I look among 10 crystals that contain palladium for one with a maximum atomic spin moment of 3.563 μB, to within 0.100 μB. Each candidate is calculated in turn with r2SCAN in Quantum ESPRESSO. The geometries come from an earlier relaxation with PBEsol.

From earlier calculations I already have the density of states near the Fermi level of each candidate:

```
candidate,structure,DOS within 0.2 eV of the Fermi level (states/eV per atom)
Ni2PdPt,Pmm2,1.269
Fe2PdPt,I4/mmm,0.557
MnFeNiPd,P4mm,0.553
CoPd,P4/mmm,0.805
Fe6PdPt,P4/mmm,0.860
FePd,CsCl type,1.050
NiPd,P-3m1,1.624
FePdPt2,Pmmm,0.633
FeNiPdPt,Pmmm,0.542
Fe5Co4Pd,P4/mmm,0.315
```

In earlier results for crystals that contain palladium, densities of states near the Fermi level and maximum atomic spin moments mostly move in opposite directions, a higher density of states near the Fermi level with a smaller maximum atomic spin moment. That guides which candidate I try.

1. For Ni2PdPt, the first candidate, the maximum atomic spin moment is 0.910 μB.
2. Too low. I switch to a lower density of states near the Fermi level, choosing FeNiPdPt at 0.542 states/eV per atom: 3.567 μB.

FeNiPdPt meets the target with 3.567 μB, after two runs.